### Matching a wanted lattice parameter c within crystals of space group Ama2 that contain selenium: a computational search

We search 11 crystals of space group Ama2 that contain selenium for one with a lattice parameter c of 11.545 Å (to within 0.090 Å), calculating candidates one by one with PBEsol in VASP 6.6.1.

We list the known mean atomic mass for each candidate here.

| candidate | mean atomic mass (u) |
|---|---|
| ZrZnCu2Se4 | 74.9 |
| CuAg2AsSe4 | 83.8 |
| CdAg2SnSe2S2 | 83.6 |
| GaAgSe2 | 83.9 |
| CuAgHgGeSe4 | 95.1 |
| CdAg2SiSe4 | 84.0 |
| CuAgHgSnSe4 | 100.8 |
| Al2CdTe2Se2 | 82.8 |
| Ag2HgGeTe3Se | 118.8 |
| CdAg2SnTe2Se2 | 107.5 |
| MgZnSnSe4 | 74.9 |

Since earlier results for crystals of space group Ama2 that contain selenium mostly pair a higher mean atomic mass with a larger lattice parameter c, we choose candidates accordingly.

Our first calculation, for ZrZnCu2Se4, yields 9.540 Å. The result is below the target. Next is CdAg2SnTe2Se2, with a higher mean atomic mass of 107.5 u, giving 12.611 Å. The last two results point, on a straight line, to a mean atomic mass of about 96.2 u. The nearest remaining crystal is CuAgHgGeSe4, with 95.1 u, giving 11.113 Å. Drawing a straight line through the latest two results gives a mean atomic mass of about 98.7 u. We calculate CuAgHgSnSe4 (100.8 u) and obtain 12.119 Å. The search closes here with no crystal found. Based on the results and the search rule, the wanted crystal should have a mean atomic mass between 95.1 u and 100.8 u. No remaining candidate lies there, and the nearest value came from CuAgHgGeSe4, with 11.113 Å.